# The ionisation energy of films that contain arsenic: a search for a target value

Out of 12 films that contain arsenic, we look for a crystal whose ionisation energy comes to 4.811 eV, allowing 0.030 eV. Its ionisation energy is computed candidate by candidate with PW91 in SIESTA 5.4.2. It should be kept in mind that the geometries come from a prior relaxation with PBE. From earlier calculations, we know the band gap of each candidate. The values are collected in the table below.

| candidate | crystal structure | film | band gap (eV) |
|---|---|---|---|
| Al3Ga2Sb3As2(010) | Cm | 6.4 Å | 0.234 |
| Al5Ga5In5Sb6As9(010) | – | 10 Å, Sb at the surface | 0.350 |
| AlGaInAs3(010) | – | 10 Å, As at the surface | 0.875 |
| AlInSbAs(11-20) | R3m | 6.5 Å | 0.274 |
| Hf3As2S3(10-10) | P-62m | 6.2 Å | 0.151 |
| AlGa2As3(010) | Imm2 | 18.3 Å | 1.018 |
| Al2BAs3(11-20) | P3m1 | 7.7 Å | 0.928 |
| AlGaAsN(11-20) | P3m1 | 5.4 Å | 0.511 |
| InAs(110) | zinc blende | 10.9 Å | 0.660 |
| Ga3AsP2(110) | – | 12 Å, As at the surface | 1.122 |
| Al3GaInAs5(11-20) | R3m | 6.2 Å | 0.433 |
| Al5Ga5In5As9P6(010) | – | 10 Å, P at the surface | 0.864 |

The choice of candidates is guided by what earlier results show for films that contain arsenic, namely that those with a larger band gap mostly have a higher ionisation energy. The search begins with Hf3As2S3(10-10), which yields 3.399 eV. Since the value lies below the target, we turn to a crystal with a larger band gap, namely Ga3AsP2(110) with 1.122 eV, and obtain 4.965 eV. A straight line through the last two results puts the target at a band gap of about 1.027 eV. Of the candidates left, AlGa2As3(010) comes nearest, at 1.018 eV, and it gives 5.005 eV. Contrary to the rule of thumb, AlGa2As3(010) takes us further from the target. The band gap evidently does not decide everything, and we carry on. Since the value lies above the target, we turn to a crystal with a smaller band gap, namely AlGaInAs3(010) with 0.875 eV, and obtain 4.911 eV. Drawing a straight line through the two latest results, we expect the target near a band gap of 0.723 eV. The closest remaining candidate is InAs(110) (0.660 eV), which yields 4.814 eV. This is within the tolerance around the target of 4.811 eV, so the crystal sought has been found.